### Screening crystals that contain gallium by volume per atom

Among 12 crystals that contain gallium, we look for a volume per atom of 10.3 Å³ with a tolerance of 0.5 Å³. The volume per atom of each candidate is calculated with PET-OMAD-S in UPET, one at a time. Below, the candidates are listed together with their mean atomic mass, which is known beforehand.

| candidate | mean atomic mass (u) |
|---|---|
| Ga2In3BN6 (P3m1) | 48.2 |
| Ga4SbAs2N (Pmm2) | 70.6 |
| Ga6As5N (P31m) | 67.2 |
| AlGa2InAs4 (R3m) | 72.6 |
| Ga4In2SbAs3P2 (P1) | 76.4 |
| Sc3GaN4 (R-3m) | 32.6 |
| GaIn4As5 (Cm) | 90.4 |
| ScGaN2 (P4/mmm) | 35.7 |
| Al3Ga2In2P7 (I-4m2) | 47.6 |
| Mg2AlGaAu4 (P-3m1) | 116.6 |
| GaInS2 (P4/mmm) | 62.2 |
| AlGa2In2P5 (R3m) | 55.1 |

Earlier results for crystals that contain gallium show that those with a higher mean atomic mass mostly have a larger volume per atom. This rule guides the choice of the next candidate.

Starting with AlGa2InAs4, we obtain 24.1 Å³. Too high. Following the rule of thumb, we pick Sc3GaN4, with a lower mean atomic mass of 32.6 u. The result is 10.7 Å³. The result lies within the tolerance around the target, which makes this crystal the answer to the search.